We now ask which of 12 sheets that contain aluminium has an in-plane Young's modulus of 31.5 N/m, within 6.0 N/m, calculating the in-plane Young's modulus for one candidate at a time with PBE in VASP 6.6.1.

The following table summarises the mean nearest-neighbour distance for all candidates, as obtained in earlier calculations.

```
candidate   mean nearest-neighbour distance (Å)
AlN                                      1.8049
LiAlBr4                                  2.5381
AlB2N3                                   1.5214
ZnAlGaP2I2                               2.4081
AlBN2                                    1.5393
ZnAl2P2I2                                2.4216
LiAlCl4                                  2.3538
Al2SeS                                   2.3995
Al2BN3                                   1.5832
AlB3N4                                   1.5012
LiAlI4                                   2.7940
Al3BN4                                   1.6244
```

Our choice is guided by earlier results for sheets that contain aluminium, in which a larger mean nearest-neighbour distance mostly went along with a lower in-plane Young's modulus.

The search opens with LiAlBr4, whose calculated in-plane Young's modulus is 25.2 N/m. To raise the result, a candidate with a smaller mean nearest-neighbour distance is selected: ZnAl2P2I2 (2.4216 Å), giving 21.7 N/m. Against the rule of thumb, the result for ZnAl2P2I2 moved away from the target, so the mean nearest-neighbour distance alone does not settle the matter. We proceed with the next step. As the last result is too low, we pick LiAlCl4, whose mean nearest-neighbour distance of 2.3538 Å is smaller, and find 29.0 N/m. This crystal thus meets the target of 31.5 N/m within the tolerance, and the search is complete after three runs.